The pressure is sought at which the volume per atom of ScRu (CsCl type) comes to 16.315 Å³, within 0.040 Å³. The volume per atom is calculated with PBE in Quantum ESPRESSO 7.5. The admissible settings are 0, 2, 4, 6 and 8 GPa, and no others.

First run, at 0 GPa: 16.538 Å³.
The value is too high. Given that pressure lowers the volume per atom, the appropriate next setting is 2 GPa. The run with 2 GPa gives 16.311 Å³.
That meets the target of 16.315 Å³ within the tolerance, so no further run is needed.